## Selecting among crystals of space group P3m1 that contain phosphorus by lattice parameter a

Among 13 crystals of space group P3m1 that contain phosphorus, we seek one whose lattice parameter a is 4.43 Å within 0.03 Å, calculating candidates one by one with PBEsol in SIESTA.

Known values of mean atomic mass for the candidates are as follows.

| candidate | mean atomic mass (u) |
|---|---|
| Al3BiSbP | 73.78 |
| InB2As2P | 52.88 |
| AlSb2AsP2 | 67.90 |
| Al3Ga3As5P | 57.97 |
| AlInP2 | 50.94 |
| Ga2PN | 46.11 |
| ZnSiP2 | 38.85 |
| Al3AsP2 | 36.30 |
| Al3Ga3Sb5P | 77.49 |
| AlGa2AsP2 | 50.55 |
| Ga3InP4 | 55.99 |
| AlIn5Sb4P2 | 95.84 |
| B2PN | 16.65 |

Among crystals of space group P3m1 that contain phosphorus, a higher mean atomic mass mostly goes with a larger lattice parameter a, according to earlier results. The search uses this trend to pick the next candidate.

The first candidate is AlInP2, with a lattice parameter a of 4.03 Å. This is too low, so a crystal with a higher mean atomic mass is next: Al3BiSbP, with 73.78 u. It gives 4.25 Å. A linear estimate from the last two results places the target near a mean atomic mass of 92.47 u. The closest remaining candidate is AlIn5Sb4P2 (95.84 u), which yields 4.43 Å. The search therefore ends here, with this crystal as the one sought.